## Finding the right share of Si replaced by Pb for the lattice parameter a of Si3GeSnC3 (Pmm2)

In this part we want to find the share of Si replaced by Pb at which the lattice parameter a of Si3GeSnC3 (Pmm2) reaches 3.7867 Å, within 0.0100 Å. To answer this we ran calculations with r2SCAN in VASP 6.6.1. Our choice was restricted to the settings we could actually run, which were 0, 33.3, 66.7 and 100 %.

The run at 66.7 % comes out at 3.7558 Å. The result is too low. With only one point the direction is unclear, so we checked 0 % as well: 3.3322 Å. This moved away from the target, so the next run is on the other side, at 100 %: 3.7875 Å. We stopped here, since this result is within the tolerance. In total the search took three runs.